The exercise asked which of 10 crystals that contain magnesium had an effective electron mass of 0.04 mₑ, within 0.01 mₑ. The effective electron mass was calculated with PBEsol in VASP 6.6.1, one candidate at a time.

From earlier calculations, the band gap was available for all candidates, as shown here.

```
candidate          band gap (eV)
Mg2ZnPbTe4 (Cm)              1.1
MgZn4SeS4 (R3m)              1.6
Mg2ZnCdSe4 (Pm)              1.3
Mg3CdO4 (Amm2)               1.7
Mg3SeS2 (P-6m2)              1.9
MgZn5Cd2O8 (Pm)              0.4
MgIn2S4 (spinel)             1.7
Mg2CdHg3Te6 (C2)             0.3
Na4Mg2Se3S (Fmm2)            2.3
MgZn2Cd3O6 (Cm)              0.4
```

The choice was guided by earlier results for crystals that contain magnesium: among them, a larger band gap mostly came with a larger effective electron mass.

For the first candidate, Mg3SeS2, the calculation gave 0.48 mₑ.

The last value exceeded the target, so Mg2CdHg3Te6, with its smaller band gap of 0.3 eV, was calculated next, giving 0.04 mₑ.

The value was close enough to 0.04 mₑ, and the search stopped with this crystal.